### Crystals that contain manganese screened for a target density

There are 10 crystals that contain manganese to choose from. The aim is a density of 4.767 g/cm³, within 0.400 g/cm³. Candidates are calculated one after the other with PBEsol in VASP 6.6.1. The table gives the mean atomic mass of each candidate. These values are known in advance.

```
candidate	mean atomic mass (u)
MnCrP8 (C2)	35.47
VMn3In2B4 (Cm)	48.86
MnFe3 (P-6m2)	55.62
MnFeCo3Pt3 (P4mm)	109.10
Ba3Sr3Mn2N6 (P-6)	62.05
Mn2Ga (I4/mmm)	59.87
LaMn2Ni3 (P6/mmm)	70.81
LiMnAgS2 (I-4m2)	46.77
Mn3Ir3Sn2 (P4mm)	122.36
MnFe2Si (Heusler)	48.68
```

Among crystals that contain manganese, a higher mean atomic mass mostly goes with a higher density. We use this to guide the search. First, MnFe2Si is calculated. Its density is 7.683 g/cm³. Too high. We move to a lower mean atomic mass and select MnCrP8, with 35.47 u. There the value is 4.049 g/cm³. Drawing a straight line through the last two points, we expect the target at a mean atomic mass of roughly 38.08 u. We take LiMnAgS2 (46.77 u), the nearest remaining. The result is 4.596 g/cm³. With this result the target is met. The search ends here.